# The density of crystals that contain tin: locating a chosen value

Here 8 crystals that contain tin are searched for a density of 6.5 g/cm³, within 0.2 g/cm³, with one candidate at a time calculated by RPBE in SIESTA. Listed below is the mean atomic mass of every candidate, which is known in advance.

| candidate | structure | mean atomic mass (u) |
|---|---|---|
| Ni3IrSn4 | R3m | 105 |
| BaSnO3 | cubic perovskite | 61 |
| SnGeSiC | P3m1 | 58 |
| Si9GeSn6 | R3m | 65 |
| Hf2Sn3O10 | R-3m | 58 |
| CaSnO3 | cubic perovskite | 41 |
| Si2SnO6 | C2 | 30 |
| SrSnO3 | cubic perovskite | 51 |

For crystals that contain tin, earlier results indicate that the density is mostly higher where the mean atomic mass is higher. The search uses this as a guide.

1. To begin with, Si2SnO6 is calculated and yields 3.4 g/cm³.
2. Since the result is too low, the next candidate has a higher mean atomic mass. This is BaSnO3, at 61 u, and it gives 6.6 g/cm³.

Since this is within the tolerance of the target value, this crystal is the one that was looked for, found after two runs.